# A search of films with (110) faces for a prescribed surface energy

The target is a surface energy of 1.60 J/m², with a tolerance of 0.04 J/m², and the candidates are 9 films with (110) faces. Their surface energy is calculated individually with PBEsol+D3 in SIESTA.

Values of the mean nearest-neighbour distance are available for every candidate from prior calculations. They are given in the table.

```
candidate     crystal structure    film  mean nearest-neighbour distance (Å)
ZnF2(110)                rutile   6.8 Å                               1.9683
ZnS(110)            zinc blende   7.7 Å                               2.2844
RbI(110)              CsCl type  18.5 Å                               3.7548
Zn2CdO3(110)             Cmc2_1  10.1 Å                               1.9689
GaCuSe2(110)              I-42d   7.9 Å                               2.3791
ZnO(110)            zinc blende   6.4 Å                               1.9064
CdTe(110)           zinc blende   4.6 Å                               2.7582
Sn2IF3(110)                Cmcm  12.2 Å                               2.3831
AlAs(110)           zinc blende  10.1 Å                               2.4498
```

For films with (110) faces, previous calculations indicate that the surface energy is mostly lower where the mean nearest-neighbour distance is larger. The candidates are selected on this basis.

The first calculation, for Sn2IF3(110), yields a surface energy of 0.35 J/m².

The value lies below the target. Choosing a smaller mean nearest-neighbour distance, the next candidate is ZnO(110) at 1.9064 Å, giving 1.58 J/m².

The crystal sought has thereby been found, after two runs in total.